**Searching crystals of space group Immm for a chosen transverse speed of sound**

The question is which of 8 crystals of space group Immm has a transverse speed of sound of 4.37 km/s, within 0.07 km/s. The transverse speed of sound is calculated for one candidate at a time with MACE-MPA-0 in MACE.

Each candidate has a mean nearest-neighbour distance from earlier calculations. These values are collected in the table.

| candidate | mean nearest-neighbour distance (Å) |
|---|---|
| MnFeNi5Pd | 2.57 |
| Ta2Nb3C5 | 2.24 |
| NiRh2 | 2.62 |
| Ir3WO8 | 2.00 |
| Th2FeN3 | 2.16 |
| MoB4 | 1.90 |
| SiSn3O8 | 1.92 |
| Fe3Pt2 | 2.64 |

Among crystals of space group Immm, a larger mean nearest-neighbour distance mostly goes with a lower transverse speed of sound. This rule comes from earlier results. It is used to pick the next candidate.

The calculation for MnFeNi5Pd comes first. Its transverse speed of sound is 3.25 km/s. The target is higher. Hence Ta2Nb3C5 is tried, whose mean nearest-neighbour distance is smaller at 2.24 Å. Its value is 4.37 km/s. With this result the search is complete after two runs. This crystal is the answer.